Screening crystals of three elements for a given volume per atom

Which of 14 crystals of three elements has a volume per atom of 10.5 Å³, within 0.7 Å³? The volume per atom is calculated with revPBE+D3(BJ) in SIESTA, one candidate at a time.

The table below gives the known mean atomic mass of each candidate.

```
candidate,structure,mean atomic mass (u)
ZnAu2O4,I4_1/amd,74.8
Cd2SeS,P3m1,84.0
CdHg2Te3,Imm2,149.4
CaZn2As2,P-3m1,64.1
Ga3SbAs2,Imm2,80.1
Mg4As2Se,P-6m2,46.6
Mg3ZnO4,P4/mmm,25.3
GaInAs2,R3m,83.6
In2AsP,P-4m2,83.9
ZnSnN2,Pna2_1,53.0
ZnCu2O4,I4_1/amd,36.6
ZnGeN2,P3m1,41.5
AlInO3,R3c,38.0
KCdCl3,cubic perovskite,51.6
```

Among crystals of three elements, earlier results link a higher mean atomic mass to a larger volume per atom in most cases. This guides the search.

In2AsP is calculated first. It gives 27.0 Å³. This is too high. So a crystal with a lower mean atomic mass is next: Mg3ZnO4, with a mean atomic mass of 25.3 u. It gives 9.5 Å³. The last two results define a straight line. It meets the target at a mean atomic mass of about 28.6 u. ZnCu2O4, at 36.6 u, is nearest among those left. It yields 10.9 Å³. This meets the target of 10.5 Å³, so the search ends here.